## Search among crystals that contain aluminium for a target minimum direct gap

The minimum direct gap of 10 crystals that contain aluminium is calculated one by one with r2SCAN in VASP 6.6.1 until one comes to 2.0 eV within 0.1 eV. The following values of volume per atom come from earlier calculations on the candidates.

| candidate | structure | volume per atom (Å³) |
|---|---|---|
| Al2AgAsSe2 | I-4m2 | 24.06 |
| CaAlAsO | P6_3mc | 18.61 |
| Al4Sb3P | P-43m | 27.01 |
| Al3Ga3As2P4 | Pmm2 | 21.15 |
| AlGa3O6 | R-3 | 9.41 |
| AlGaAsP | P3m1 | 21.56 |
| Al3In2BN6 | Cm | 11.09 |
| AlCuSeS | P-4 | 19.91 |
| Al3Ga3Sb4As2 | Pmm2 | 27.01 |
| AlP | zinc blende | 20.48 |

In earlier results for crystals that contain aluminium, those whose volume per atom is larger mostly have a smaller minimum direct gap. The selection follows this rule, restricted to crystals that contain aluminium.

The first candidate is Al3Ga3Sb4As2, with a minimum direct gap of 0.7 eV. Below target, so a smaller volume per atom is needed. AlCuSeS, at 19.91 Å³, gives 1.9 eV. The search stops here, since this crystal meets the target. Total: two runs.